# Which biaxial strain in the (001) plane gives the wanted mean nearest-neighbour distance for CaMnBiAs (I4/mmm)

Target: a mean nearest-neighbour distance of 2.9051 Å for CaMnBiAs (I4/mmm), within 0.0040 Å. The setting to vary is the biaxial strain in the (001) plane. All runs use PBE in VASP. Settings are fixed in advance. They are 0, +1.5, +3 and +4.5 %, and runs are possible at these only.

At 0 %, the first calculation gives 2.8712 Å.

The value so far is too low. It is known that stretching a crystal usually moves its atoms apart. The next setting is therefore +1.5 %. It gives 2.8977 Å.

The target is still ahead in the same direction. The next setting is +4.5 %. It yields 2.9321 Å.

Between +1.5 % and +4.5 %, the value passes the target. The run at +3 % splits that range. It yields 2.9176 Å.

No setting meets the target. Its value, 2.9051 Å, falls between the results for +1.5 % and +3 %. These two settings are neighbours. Both miss by more than the tolerance. +1.5 % comes closest, with 2.8977 Å. Linear interpolation puts the target at about +2.1 %.